Controlling the density of TiS2 (CdI2 type) with the pressure

The question is at which pressure the density of TiS2 (CdI2 type) reaches 4.62 g/cm³, within 0.06 g/cm³. I answered it with PBEsol calculations in the unnamed code. Runs are restricted to the following settings: -2, -1, 0, 0.9, 2.1, 4.5, 9, 15, 22.5 and 30 GPa.

Starting at 0 GPa, the result is 3.70 g/cm³. So far the value is too low. The next setting follows from the fact that pressure raises the density, which points to 2.1 GPa. Its result is 3.82 g/cm³.

The straight line through the two most recent points crosses the target at about 16.10 GPa. Running at 15 GPa, the nearest option, gives 4.36 g/cm³. From the last two runs, a linear estimate lands at about 21.21 GPa. At 22.5 GPa, the closest setting available, the result is 4.60 g/cm³. That is within the tolerance, so the search stops here.